**Tuning the minimum optical phonon frequency of YB2 (P6/mmm) by biaxial strain in the (0001) plane**

Calculations with PBEsol, carried out in VASP, are used to find the biaxial strain in the (0001) plane that brings the minimum optical phonon frequency of YB2 (P6/mmm) to 355.4 cm⁻¹, within 0.3 cm⁻¹. The data cover the settings 0, +0.8, +1.6 and +2.4 % and no others.

A first calculation at 0 % returns 356.1 cm⁻¹.

Too high a value at the very first setting, which lies at one end of the range, leaves settings on one side only. Of these, +1.6 % is tried next and gives 354.7 cm⁻¹.

The last two runs, joined by a straight line, point to roughly +0.80 %. +0.8 % is the closest setting available and yields 355.4 cm⁻¹.

Here the result is close enough to 355.4 cm⁻¹ to fall within the tolerance, which ends the search.

All runs are collected in the following table, in the order carried out.

| strain (%) | min. optical phonon at Γ (cm⁻¹) |
|---|---|
| 0 | 356.1 |
| 1.6 | 354.7 |
| 0.8 | 355.4 |